Which of 9 crystals of space group I4/mmm has a minimum direct gap of 1.735 eV, within 0.080 eV? The minimum direct gap is calculated for one candidate at a time with r2SCAN in the unnamed plane-wave code. All calculations start from geometries previously relaxed with PBEsol.

The mean atomic mass of each candidate is already known and is listed below.

| candidate | mean atomic mass (u) |
|---|---|
| BaMn2Bi2 | 133 |
| Tl2Pb3O5F2 | 96 |
| Ba2Zn3As2O2 | 73 |
| Ba2Ca3As2O2 | 64 |
| Sr2ZrO4 | 47 |
| BaMn2As2 | 79 |
| Bi2SeO2 | 106 |
| Zr2Pb3Se7 | 113 |
| Sr2TiO4 | 41 |

Among crystals of space group I4/mmm, a higher mean atomic mass has in earlier results mostly gone together with a smaller minimum direct gap. The search makes use of this tendency.

Calculation begins with Zr2Pb3Se7, which gives 0.720 eV.

The result is too low, so a crystal with a lower mean atomic mass is taken next: Tl2Pb3O5F2, with a mean atomic mass of 96 u. It gives 1.746 eV.

This crystal therefore meets the requirement, and the search concludes after two runs.